At which strain along [0001] under uniaxial stress does the minimum direct gap of GaIn3Se4 (P3m1) come to 0.371 eV, within 0.007 eV? This was determined from PBE+D3 calculations in GPAW. Prior to these calculations, all structures were relaxed with PBE+D3(BJ). Within this study, runs can be made at -1, -0.5, 0, +0.5 and +1 % and at no other setting.

Our initial setting of 0 % gives 0.331 eV. This is too low. Since one run does not show which direction to take, a second run was made at +1 %, giving 0.406 eV. The linear estimate from the last two runs is about +0.53 %. Choosing the nearest setting, +0.5 %, gives 0.369 eV. This lies within the tolerance, and the search for 0.371 eV ended after three runs.